# InP (wurtzite): finding the right shear strain between [11-20] and [0001] for a target band gap

Take InP (wurtzite). Which shear strain between [11-20] and [0001] gives it a band gap of 1.13 eV, to within 0.01 eV? We'll find out by running r2SCAN+D3(BJ) in the unnamed code. The choices are 0, +1.5, +3 and +4.5 %. Those are the only settings we can run.

At +4.5 %, the result is 1.09 eV. That's our starting point.

The first run used the extreme setting. Its value came out too low. That leaves one direction. We try +3 % and get 1.13 eV. That is close enough to 1.13 eV. The search is done after two runs.